Runs with PET-OMAD-S in UPET 0.3.1 are used to determine the pressure at which ZnAu2SiS4 (I-42m) has a mean nearest-neighbour distance of 2.219 Å, within 0.002 Å. Calculations are available only at 0, 2, 4 and 6 GPa.

The search begins at 0 GPa, which gives 2.260 Å.

At this stage the result is too high. It is known that pressure usually brings the atoms closer together, so the search moved to 4 GPa, which gave 2.231 Å.

On a linear estimate from the two latest runs, the target lies near 5.7 GPa. The nearest setting is 6 GPa, giving 2.218 Å.

This meets the target within the tolerance, so the search is complete after three runs.